We sought the thickness of a film with (111) faces at which the mean nearest-neighbour distance of Li3As (Cu3Au type) reached 2.733 Å to within 0.003 Å, using MACE-MPA-0 calculations in MACE 0.3.16. The search was limited to the settings for which runs were possible, namely 4.5, 6.8, 9.1 and 11.4 Å.

At 4.5 Å, the first result was 2.668 Å. Because the first run, at an extreme setting, already gave a value that was too low, the search could only move in one direction. 6.8 Å came next and gave 2.708 Å.

The previous step fell short, so 9.1 Å, further along, came next. It gave 2.713 Å. The direction was right but the step too small, so we tried 11.4 Å. This gave 2.732 Å. The value was within the tolerance, which ended the search.